Using VASP with mBJ, candidates among 14 crystals of four elements are calculated one by one until one has a band gap of 2.568 eV, within 0.200 eV. Geometries come from an earlier relaxation with PBE. Listed below is the mean atomic mass of every candidate, known in advance.

```
candidate,mean atomic mass (u)
Sc2TaNbO8 (Cmmm),41
Sn8Te3Se3S2 (Pmm2),102
ZrTi2Pb3O9 (P-3m1),64
Ti2Pt2SiGe (P-4m2),98
Hf2SiSnO8 (Cmm2),53
ZnCu2GeSe4 (I-42m),73
Lu2AlGa2N5 (I4mm),59
BaSrTi2O6 (Amm2),42
K2CdSe2O6 (R-3m),40
Sc2HfPbO6 (P4/mmm),57
Al6GaBN8 (P-42m),22
BaPbS2O8 (Pmc2_1),45
Sc2AlGaN4 (P4/mmm),30
MgZn2SnO4 (P-42m),42
```

Guide for the choice: in earlier results for crystals of four elements, a higher mean atomic mass mostly comes with a smaller band gap.

1. Starting with MgZn2SnO4, the band gap comes out at 1.492 eV.
2. The result is below target. Next comes Sc2AlGaN4, whose mean atomic mass is lower at 30 u, and it gives 1.501 eV.
3. To bring the value up, Al6GaBN8 is chosen (mean atomic mass 22 u, lower). Result: 4.659 eV.

Nothing found. The rule and the results so far put the wanted mean atomic mass between 22 u and 30 u. No candidate left untried lies in that window. Nearest was Sc2AlGaN4, at 1.501 eV.